Task: find the biaxial strain in the (0001) plane that brings the strain normal to the plane of KSbN2O8 (R-3) to 3.105 %. The result may deviate by 0.300 %. We compute with PBE in GPAW. The search is limited to the settings -3, -1.5, +1.5 and +3 %.

A run at +3 % comes first. It returns -3.070 %. The value so far is too low. We know that a crystal that is stretched in a plane usually gets thinner across it. The next setting is therefore -1.5 %. It gives 1.548 %. From the last two runs, a straight line gives about -3.0 %. We take -3 %, the nearest setting. It returns 3.111 %. The target of 3.105 % is met within the tolerance. The search stops here.